Here there are 14 crystals of space group Cm, and the goal is the one whose volume per atom comes to 28.50 Å³, within 0.70 Å³. Each candidate is calculated separately with r2SCAN, using VASP. We already know the mean atomic mass of all the candidates:

| candidate | mean atomic mass (u) |
|---|---|
| AlInBSb3 | 86.32 |
| Ga2Se2S | 65.89 |
| Zn2CdHg3Te6 | 134.21 |
| Ge3Sn5 | 101.43 |
| NbVO5 | 31.98 |
| K2Na2H4Se3S | 33.10 |
| TaVWP3 | 84.78 |
| ZrSi4Ge2SnO16 | 30.15 |
| AlIn3N4 | 53.43 |
| Cd6Se5S | 91.78 |
| TaMo3CN | 82.47 |
| Al3Ga3SbAs3P2 | 58.22 |
| YScIn2N4 | 52.44 |
| YScGa4N6 | 41.40 |

We lean on earlier results for crystals of space group Cm here, which show that those with a higher mean atomic mass mostly also have a larger volume per atom.

Our first pick is TaVWP3. It comes out at 14.57 Å³. Since that is too low, Zn2CdHg3Te6, with a higher mean atomic mass of 134.21 u, is next. Result: 33.01 Å³. The value lies above the target. A crystal with a lower mean atomic mass should help, so Ge3Sn5 (101.43 u) is next, giving 30.36 Å³. We're above the target, so we pick Cd6Se5S, whose mean atomic mass of 91.78 u is lower. That gives 28.31 Å³. With that result, close to 28.50 Å³, this crystal is the one the search was looking for.